At which strain along [0001] under uniaxial stress does the volume per atom of Al3InC3 (P-6m2) come to 13.284 Å³, within 0.010 Å³? We run LDA calculations in VASP 6.6.1 to find out. At present the workflow accepts just the settings -1, -0.5, 0, +0.5 and +1 %.

We start at 0 % and get 13.254 Å³. The current value is too low, and stretching a crystal usually gives it more volume. The next run therefore uses +1 % and returns 13.350 Å³.

The last two runs define a straight line that meets the target at roughly +0.31 %. We take +0.5 %, the nearest available setting, and obtain 13.303 Å³. The search ends without a match. Settings 0 % and +0.5 % are neighbours and enclose 13.284 Å³, yet both miss the tolerance. Of the two, +0.5 % gives the closer value, 13.303 Å³, and a linear estimate places the target near +0.31 %.

For reference, the table below gives each run described so far, in the order of execution.

```
strain (%)  volume per atom (Å³)
0                         13.254
1                         13.350
0.5                       13.303
```